We look for the pressure at which the mean nearest-neighbour distance of CaGa2 (P6_3/mmc) reaches 2.744 Å, within 0.001 Å, using r2SCAN in the unnamed plane-wave code. Runs can only be done at 0, 0.5, 1 and 2 GPa.

At 0 GPa, the first result is 2.757 Å. Next comes 0.5 GPa, chosen because pressure usually brings the atoms closer together and the value so far is too high. This run gives 2.750 Å. A straight line through the last two runs reaches the target at about 0.93 GPa. The nearest available setting is 1 GPa, which gives 2.744 Å. The target of 2.744 Å is thus met within the tolerance after three runs.